### Films with (100) faces with a chosen ionisation energy

The aim is to find, among 12 films with (100) faces, a crystal whose ionisation energy is 4.830 eV, to within 0.050 eV. Candidates are calculated one after the other using r2SCAN in GPAW.

Here are the candidates together with their band gap, as found in earlier calculations.

| candidate | crystal structure | film | band gap (eV) |
|---|---|---|---|
| Al2InSbAs2(100) | Imm2 | 10.5 Å | 0.89 |
| Na3BiO4(100) | I-42m | 13.1 Å | 1.22 |
| AlGa2Sb2As(100) | Imm2 | 6.4 Å | 0.21 |
| TiO2(100) | rutile | 9.2 Å | 2.80 |
| ZrSiSe(100) | P4/nmm | 7.2 Å | 0.20 |
| Sc2GeTe4(100) | I-4m2 | 5.9 Å | 0.93 |
| ZrSeO(100) | P4/nmm | 3.6 Å | 1.60 |
| TiSiO4(100) | C2/m | 13.3 Å | 1.80 |
| Al3As2P(100) | I-4m2 | 10.0 Å | 1.20 |
| Cd2TeSe(100) | P4/nmm | 4.2 Å | 0.97 |
| CdHgS2(100) | Pca2_1 | 7.2 Å | 1.67 |
| SrZrO3(100) | Pnma | 8.7 Å | 4.07 |

As a guide, earlier results show that films with (100) faces with a larger band gap mostly have a higher ionisation energy.

The first crystal calculated is Al2InSbAs2(100). Its ionisation energy is 5.135 eV.

That is above the target. Next comes AlGa2Sb2As(100), with a smaller band gap of 0.21 eV, and it gives 4.934 eV.

To bring the value down, a crystal with a smaller band gap is needed. ZrSiSe(100), with a band gap of 0.20 eV, gives 4.848 eV.

That is close enough to 4.830 eV, which makes this the crystal the search was after.